# Which of the crystals of three elements has the wanted formation energy

We search 10 crystals of three elements for one with a formation energy of -0.84 eV/atom. A deviation of up to 0.09 eV/atom is accepted. Each candidate is calculated in turn with SevenNet-l3i5 in SevenNet 0.13.0.

The mean nearest-neighbour distance of every candidate is known from earlier calculations. It is shown below.

| candidate | structure | mean nearest-neighbour distance (Å) |
|---|---|---|
| NaInS2 | Pna2_1 | 2.5507 |
| Cu3Sn4O12 | Im-3 | 1.9386 |
| TiTeO4 | Cmmm | 2.0214 |
| Ce3HfO8 | P4/mmm | 2.3084 |
| Pd3Rh5W | Imm2 | 2.7036 |
| MgRuSn4 | I4/mcm | 2.8607 |
| Si2GeO6 | C2 | 1.6440 |
| ZrCo2Si2 | I4/mmm | 2.3763 |
| Al7Co5Pt2 | P2/m | 2.4633 |
| SnPb3S4 | Cmmm | 2.9708 |

Within crystals of three elements, crystals with a larger mean nearest-neighbour distance mostly show a higher formation energy. This comes from earlier results. It guides which candidate we try.

The first candidate is Pd3Rh5W. Its formation energy comes out at -0.07 eV/atom. The value is too high. We therefore choose a crystal with a smaller mean nearest-neighbour distance. That crystal is ZrCo2Si2, with 2.3763 Å. It gives -0.83 eV/atom. This crystal meets the target within the tolerance. No further candidates are needed.